**Screening crystals that contain phosphorus for a given band gap**

This search runs through 11 crystals that contain phosphorus one at a time, calculating the band gap with PBE in ABINIT, until one gives 0.409 eV within 0.040 eV. The table lists the volume per atom of every candidate, taken from earlier calculations.

\begin{tabular}{lr}
\hline
candidate & volume per atom (Å³) \\
\hline
InP (zinc blende) & 26.5 \\
Al4Sb2AsP (Pm) & 25.8 \\
Ga3P2N (P3m1) & 17.8 \\
In3SbP2 (P3m1) & 29.7 \\
Al2GaB3P3N3 (P31m) & 11.8 \\
Sr2Li2AsP (Pmm2) & 23.5 \\
Al2SbP (P-4m2) & 25.1 \\
Ga3InP4 (Cm) & 22.3 \\
Ga4SbP3 (P-43m) & 23.0 \\
AlBPN (P3m1) & 11.6 \\
Ga2InAsP2 (Imm2) & 23.6 \\
\hline
\end{tabular}

Earlier results for crystals that contain phosphorus show that those with a larger volume per atom mostly have a smaller band gap. This guides the choice of candidates.

1. First, Al2SbP is calculated. Result: 0.616 eV.
2. The result exceeds the target. Next comes In3SbP2, whose volume per atom is larger at 29.7 Å³. Result: 0.000 eV.
3. Fitting a straight line to the last two points places the target near a volume per atom of 26.6 Å³. InP, with 26.5 Å³, is nearest among those left and yields 0.420 eV.

This matches 0.409 eV within the tolerance. The search ends here.